Exercise: adjusting the biaxial strain in the (0001) plane to set the volume per atom of BN (P6_3/mmc)

The task is to find the biaxial strain in the (0001) plane at which BN (P6_3/mmc) has a volume per atom of 8.61 Å³, within 0.02 Å³. The calculations are carried out with LDA in Quantum ESPRESSO. Calculations can only be run at the following settings: -2.25, -1.5, -0.75 and 0 %.

The first calculation is made at 0 % and gives 8.76 Å³.

At this stage the value is too high. We know that stretching a crystal usually gives it more volume, so we move to -1.5 % and obtain 8.48 Å³.

From a straight line through the two most recent points, the target lies near -0.80 %. At -0.75 %, the nearest available setting, the result is 8.62 Å³.

This result is close enough to the target, so no further runs are needed.